## Searching among sheets that contain antimony for a prescribed minimum direct gap

Which of 8 sheets that contain antimony has a minimum direct gap of 1.24 eV, within 0.03 eV? Calculations with rVV10 in VASP 6.6.1 answer this, one candidate at a time. For each of the candidates, the mean nearest-neighbour distance has been determined in previous calculations. The values are as follows.

| candidate | form | mean nearest-neighbour distance (Å) |
|---|---|---|
| SnBiSbSe4 | single layer | 2.943 |
| SnSb2Te2Se2 | single layer | 2.982 |
| SnSb2Te4 | 2 layers | 3.124 |
| SbSe2 | 2 layers | 2.572 |
| ScSbSe3 | single layer | 2.764 |
| InSbSe3 | 2 layers | 2.825 |
| SbS2 | 2 layers | 2.345 |
| GeSb2Te3Se | single layer | 2.971 |

Earlier results for sheets that contain antimony show that those with a larger mean nearest-neighbour distance mostly have a smaller minimum direct gap. This guides the choice among the candidates.

1. The first candidate is GeSb2Te3Se, whose minimum direct gap comes out as 0.73 eV.
2. As the last result is too low, we move to SbSe2, whose mean nearest-neighbour distance is smaller at 2.572 Å, and obtain 1.03 eV.
3. The value is below the target, and the next candidate is therefore SbS2, whose mean nearest-neighbour distance of 2.345 Å is smaller. Its result is 1.24 eV.

With this value inside the tolerance, the crystal in question has been found.